In this section, the biaxial strain in the (001) plane was sought at which the maximum zone-centre phonon frequency without LO shift of AlInSbAs (Pmm2) reached 333.37 cm⁻¹ to within 0.90 cm⁻¹. The runs were made with PET-MAD-S 1.6 in UPET 0.3.1. No settings other than -1.2, 0, +1.2 and +2.4 % could be used for the runs.

The search began at 0 %, where the value came out at 326.80 cm⁻¹. As the result lay below the target and the direction was not yet known, a second run was made at +2.4 %. This gave 314.54 cm⁻¹. The last two runs, joined by a straight line, pointed to about −1.3 %. The next run was therefore made at −1.2 %, the nearest setting available, and gave 332.85 cm⁻¹. It fell within the tolerance, so the search stopped at this point.